**K2MnS2 (Ibam): setting the transverse strain by means of strain along [100] under uniaxial stress**

This section describes a search for the strain along [100] under uniaxial stress that brings the transverse strain of K2MnS2 (Ibam) to -0.26 %, within 0.06 %. All runs use MACE-MPA-0+D3(BJ) in MACE. Calculations are available only at the following settings: -1.6, -0.8, +0.8 and +1.6 %.

The first run, at -1.6 %, gives 0.59 %. At this stage the result is too high. It is known that a crystal that is stretched in one direction usually shrinks across it. The search therefore moves to +0.8 %, where the calculated value is -0.29 %. This result is within the tolerance, and the search ends after two runs.